Given 12 crystals of four elements, we look for one whose effective hole mass equals 0.65 mₑ within 0.08 mₑ, calculating candidates one by one with PBEsol in VASP. Values of minimum direct gap for the candidates, known from earlier calculations, are given in the table.

```
candidate	minimum direct gap (eV)
Zn4HgSeS4 (R3m)	0.9
GePbTeSe (R3m)	0.4
MgSc2SnO6 (Imm2)	1.5
BaAgSF (P4/nmm)	1.5
ZrHf2TiO8 (P2/m)	2.4
Al2GaIn2N5 (I-4m2)	1.0
BaSrPdO3 (Imm2)	0.6
AlGa2Ag3S6 (P31c)	1.2
ZnBe3Se2S2 (P3m1)	3.2
CsSr2AsCl2 (P-6m2)	0.5
Zn2InAgSe4 (I-42m)	0.4
ZrHf2SiO8 (Cmmm)	2.6
```

Among crystals of four elements, a larger minimum direct gap mostly goes with a larger effective hole mass, according to earlier results. The search uses this rule.

1. Start with Zn4HgSeS4. The result is 0.39 mₑ.
2. This is too low, so a crystal with a larger minimum direct gap is tried next: AlGa2Ag3S6, whose minimum direct gap is 1.2 eV. It gives 0.58 mₑ.

This crystal is the one sought, and the search ends.